**Solution: tuning the volume per atom of Li2AgHF2 (P-3m1) through the biaxial strain in the (0001) plane**

Question: for which biaxial strain in the (0001) plane is the volume per atom of Li2AgHF2 (P-3m1) equal to 9.707 Å³, within 0.020 Å³? I settle it with calculations at the PBE+D3(BJ) level in CP2K. Only the following settings can be computed: -2.25, -1.5, -0.75 and 0 %.

My first calculation is at 0 %, and the result is 10.066 Å³. With the value too high, I use the fact that stretching a crystal usually gives it more volume and pick -1.5 % next. This gives 9.834 Å³. From the last two points, a straight line gives roughly -2.32 %. The closest setting I can use is -2.25 %, and it gives 9.716 Å³. That is close enough to the target of 9.707 Å³, and I stop.